# A crystal with the chosen elastic constant C13 among crystals with the wurtzite structure

I am looking for a crystal among 11 crystals with the wurtzite structure whose elastic constant C13 is 31 GPa, within 3 GPa. Each candidate is calculated in turn with PBEsol in the unnamed code. The following table shows the formation energy of the candidates, as obtained in earlier calculations.

| candidate | formation energy (eV/atom) |
|---|---|
| CdSe | -0.568 |
| AlN | -1.473 |
| CdS | -0.646 |
| ZnO | -1.468 |
| MgO | -2.653 |
| InAs | -0.188 |
| InN | 0.002 |
| CdO | -1.016 |
| SiGe | 0.028 |
| GaN | -0.588 |
| AlAs | -0.434 |

The choice is guided by earlier results for crystals with the wurtzite structure. In these, crystals with a higher formation energy mostly have a lower elastic constant C13. First candidate: ZnO, with an elastic constant C13 of 109 GPa. That is too high, so the next candidate should have a higher formation energy: SiGe, with 0.028 eV/atom. It gives 29 GPa. At 29 GPa, SiGe satisfies the target of 31 GPa. In total, two runs were made.